A search over thickness of a film with (001) faces for a given electron affinity in Na2SO4 (Fddd)

We want to find the thickness of a film with (001) faces at which Na2SO4 (Fddd) has an electron affinity of 2.100 eV, within 0.002 eV. The runs are done with PBEsol, using GPAW 26.7.0. It is worth stating the constraint explicitly: the only settings available for runs are 6.2, 9.3, 12.3 and 15.4 Å.

The first calculation is done at 12.3 Å. It gives 2.095 eV. The value is below the target. With a single point the direction is not yet known, so a second run follows at 15.4 Å. It gives 2.071 eV. The last step went the wrong way, so we try 9.3 Å, on the other side. This gives 2.099 eV. This is within the tolerance, and the search is complete after three runs.

The following table gathers the runs from the preceding steps, kept in their original order.

```json
[
  {"thickness (Å)": 12.3, "electron affinity (eV)": 2.095},
  {"thickness (Å)": 15.4, "electron affinity (eV)": 2.071},
  {"thickness (Å)": 9.3, "electron affinity (eV)": 2.099}
]
```